A volume per atom of 28.684 Å³, within 0.700 Å³, is to be found among 12 crystals of three elements. Calculations with WC in SIESTA 5.4.2 are carried out for one candidate at a time. Values of the mean atomic mass, known beforehand for every candidate, are collected in the following table.

```
candidate,structure,mean atomic mass (u)
Cu2SnTe3,Imm2,104.8
Zr2HfN3,P-3m1,67.2
Y2AuO4,I4/mmm,62.7
Al2AsP,R3m,40.0
ZnSnF6,R-3,37.3
Al5AsP4,I-4m2,33.4
LiPSe2,P4/mmm,49.0
CaAl2C2,P2/m,23.6
Zn2TeS,P3m1,72.6
Sr2Pt3O8,R-3m,68.3
ScAl3N4,Pm-3m,22.7
In4Bi3Sb,Pmma,151.0
```

For crystals of three elements, a higher mean atomic mass has mostly been found to go with a larger volume per atom in earlier results, and the choice of the next candidate is guided accordingly. The first candidate is Al5AsP4, for which a volume per atom of 21.177 Å³ is obtained. Since the value falls short of the target, a candidate with a higher mean atomic mass is chosen, namely Zn2TeS (72.6 u). The calculation yields 23.372 Å³. This result is too low, so a crystal with a higher mean atomic mass is taken next: Cu2SnTe3, with a mean atomic mass of 104.8 u. It gives 28.800 Å³. With this, the crystal that was sought has been found.